We're searching for the biaxial strain in the (001) plane that gives TiO2 (I4_1/amd) a minimum direct gap of 2.69 eV, plus or minus 0.01 eV, by running PBEsol+U in Quantum ESPRESSO at several settings. We can only run the calculation at a fixed set of settings, namely -2, -1, 0, +1 and +2 %.

Our first setting is 0 %, and it gives 2.75 eV.

That's over the target, and a single run doesn't show the direction. So we try +2 %, and that gives 2.69 eV.

This is close enough to the target of 2.69 eV, and we can stop.